**Picking a crystal by its electron affinity among films that contain aluminium**

Out of 8 films that contain aluminium, we want the one with an electron affinity of 1.20 eV, within 0.09 eV. Candidates are calculated in turn with LDA, using Quantum ESPRESSO. Structure relaxation was done first, with PBEsol, and the values here build on those structures. We already have the band gap for all candidates from earlier calculations. Here they are.

<table>
<tr><th>candidate</th><th>crystal structure</th><th>film</th><th>band gap (eV)</th></tr>
<tr><td>ScAlSi2O7(001)</td><td>–</td><td>9 Å, Sc at the surface</td><td>2.452</td></tr>
<tr><td>AlGa2As3(11-20)</td><td>–</td><td>8 Å, As at the surface</td><td>0.973</td></tr>
<tr><td>Al5As3P2(100)</td><td>I-4m2</td><td>4.0 Å</td><td>1.875</td></tr>
<tr><td>InAlSb2(11-20)</td><td>R3m</td><td>11.2 Å</td><td>0.534</td></tr>
<tr><td>Al2O3(0001)</td><td>R-3c</td><td>10.8 Å</td><td>4.814</td></tr>
<tr><td>Al2Ga4Sb3As3(11-20)</td><td>–</td><td>8 Å, Sb at the surface</td><td>0.427</td></tr>
<tr><td>AlGa2N3(010)</td><td>Immm</td><td>8.3 Å</td><td>0.845</td></tr>
<tr><td>Al5SbAs4(11-20)</td><td>R3m</td><td>8.2 Å</td><td>0.872</td></tr>
</table>

In earlier results for films that contain aluminium, the electron affinity was mostly smaller where the band gap was larger. This tells us which candidate to try next.

We start with Al2Ga4Sb3As3(11-20): 4.27 eV. Too high, which points to a larger band gap. ScAlSi2O7(001), at 2.452 eV, gives 1.21 eV. This is the crystal we were after, found after two runs.